# Locating a target density for K4NaCl5 (C2/m) by varying the biaxial strain in the (001) plane

We seek the biaxial strain in the (001) plane at which K4NaCl5 (C2/m) attains a density of 2.02 g/cm³, within 0.01 g/cm³, using PBE calculations in GPAW. Calculations are, however, available only at -2, -1, 0, +1 and +2 %, so the answer must be drawn from these settings alone.

At 0 %, the calculation yields 1.96 g/cm³. It is known that stretching a crystal usually lowers its density. As the result obtained so far is too low, the search moves accordingly to -2 %, where the value is 2.02 g/cm³. With the target met to within the tolerance, nothing further is required.